Determination of the pressure required for a given lattice parameter a of NaCrO2 (C2/m)

We determine the pressure for which the lattice parameter a of NaCrO2 (C2/m) comes to 4.989 Å, within 0.007 Å, by a sequence of calculations with PBEsol in VASP. At settings other than 0, 4, 8 and 12 GPa, no runs could be done.

A first run is made at 0 GPa. It gives 5.046 Å. The current result is too high, and pressure usually shortens the lattice parameters. This fixes the side on which the next setting is chosen. At 4 GPa the calculation gives 4.992 Å. This result is close enough to the target of 4.989 Å, so the search stops here, after two runs in total.